Which biaxial strain in the (100) plane brings the mean nearest-neighbour distance of Zn6Ni5Au (Pmmm) to 2.4592 Å, give or take 0.0005 Å? The calculations below, done with LDA in SIESTA, settle it. Runs were only possible at 0, +1, +2 and +3 %, so the answer is limited to those points.

The first run, at +1 %, gives 2.4622 Å. That is too high, and one run doesn't show which way to go, so the second run is at +2 %. It gives 2.4591 Å.

Done: +2 % gives 2.4591 Å, close enough to 2.4592 Å, after two runs. To hit 2.4592 Å exactly, interpolation between runs suggests about +1.97 %.